**WSiGe (Cm): setting the density through the choice of strain along [010] under uniaxial stress**

The question is at which strain along [010] under uniaxial stress the density of WSiGe (Cm) reaches 10.865 g/cm³, within 0.006 g/cm³. I approached it with SevenNet-l3i5 calculations in SevenNet. The available settings are limited to -4.5, -3, -1.5 and 0 %, so the answer has to be taken from among these.

At 0 %, the calculation gives 10.824 g/cm³.

Because stretching a crystal usually lowers its density, and the current value is too low, the appropriate next step is −1.5 %. The run there gives 10.861 g/cm³.

This agrees with 10.865 g/cm³ within the tolerance, so no further runs are needed.